## Search among films with (10-10) faces for a target surface energy

It is to be determined which of 9 films with (10-10) faces reaches a surface energy of 0.36 J/m², with a tolerance of 0.07 J/m². The calculations are run one candidate at a time in VASP, with r2SCAN. From earlier calculations, the following values of mean nearest-neighbour distance are available for the candidates:

| candidate | crystal structure | film | mean nearest-neighbour distance (Å) |
|---|---|---|---|
| HfN(10-10) | NiAs type | 10.8 Å | 2.2161 |
| Sr(10-10) | hcp | 3.6 Å | 4.2361 |
| Pd2As(10-10) | P-62m | 5.8 Å | 2.5113 |
| InAs(10-10) | wurtzite | 7.4 Å | 2.5987 |
| GaAs(10-10) | wurtzite | 6.9 Å | 2.4021 |
| NiS(10-10) | NiAs type | 11.8 Å | 2.3264 |
| Ta2C(10-10) | CdI2 type | 13.4 Å | 2.1616 |
| CdSe(10-10) | wurtzite | 11.4 Å | 2.6060 |
| AlInAs2(10-10) | P-3m1 | 13.3 Å | 2.6089 |

Among films with (10-10) faces, a larger mean nearest-neighbour distance has mostly been found together with a lower surface energy in earlier results. The choice of the next candidate was guided by this.

Ta2C(10-10) is calculated first, and its surface energy comes out as 3.87 J/m². Too high a value is found, so the search moves to a larger mean nearest-neighbour distance. For Sr(10-10), with 4.2361 Å, 0.40 J/m² is obtained. This crystal is therefore the one that was sought, and the search ends after two runs.